## An effective hole mass target and a screen of crystals that contain aluminium

To find a crystal among 13 crystals that contain aluminium with an effective hole mass of 0.63 mₑ (within 0.05 mₑ), I calculated candidates one at a time using r2SCAN in VASP 6.6.1. Structures came from an earlier relaxation with PBEsol.

Based on earlier calculations, the candidates have the following band gap:

```
candidate	band gap (eV)
Al3P2N (Cmc2_1)	2.30
Al6GaInAs8 (P1)	1.71
AlGa4As3P2 (R3m)	1.37
Y2Al3BN6 (Cm)	2.48
YAl2GaN4 (P2/m)	1.32
AlGaInP3 (P3m1)	1.55
AlInSe2 (Pmn2_1)	1.38
Ga3AlN4 (R3m)	2.61
K2AlInTe4 (I-42m)	1.63
Sc6AlInN8 (P-42m)	2.67
AlGaSbP (R3m)	0.65
Al5GaN6 (P3m1)	4.00
AlN (wurtzite)	4.85
```

Earlier results for crystals that contain aluminium show that those with a larger band gap mostly have a larger effective hole mass, which helps guide the choice.

For AlGa4As3P2, the first candidate, the calculation gives 0.20 mₑ. The value falls short, so the choice falls on Al6GaInAs8, which has a larger band gap of 1.71 eV. It gives 0.23 mₑ. With the last result too low, Al3P2N follows (band gap 2.30 eV, which is larger), and it gives 0.62 mₑ. This crystal matches 0.63 mₑ within tolerance, which ends the search.